### Selection by maximum zone-centre phonon frequency without LO shift among crystals of space group Amm2

The 9 crystals of space group Amm2 are searched for a maximum zone-centre phonon frequency without LO shift of 557 cm⁻¹, within 20 cm⁻¹, by calculating one candidate at a time with PBE in VASP 6.6.1.

For each candidate, the volume per atom from earlier calculations is as follows.

```
candidate   volume per atom (Å³)
BaCaTi2O6                   12.7
Al4AsP3                     21.5
ScNbGe2O6                   14.0
Sr2ZrHfO6                   14.4
BaMgTi2O6                   13.0
BaSrTi2O6                   12.9
KTaO3                       13.1
CsRbAu2Se2                  37.7
Al4Sb3As                    28.5
```

In earlier results for crystals of space group Amm2, the maximum zone-centre phonon frequency without LO shift is mostly lower where the volume per atom is larger. Candidates are chosen accordingly.

The first candidate is CsRbAu2Se2, with a maximum zone-centre phonon frequency without LO shift of 221 cm⁻¹. The result is too low, so Al4AsP3 follows, with a smaller volume per atom of 21.5 Å³. It yields 417 cm⁻¹. This is too low, so a crystal with a smaller volume per atom comes next: Sr2ZrHfO6, with 14.4 Å³. It gives 759 cm⁻¹. Search ended without a match after three runs. From the results and the search rule, the wanted crystal should have a volume per atom between 14.4 Å³ and 21.5 Å³, but no untried candidate falls in that range. Closest result: Al4AsP3, at 417 cm⁻¹.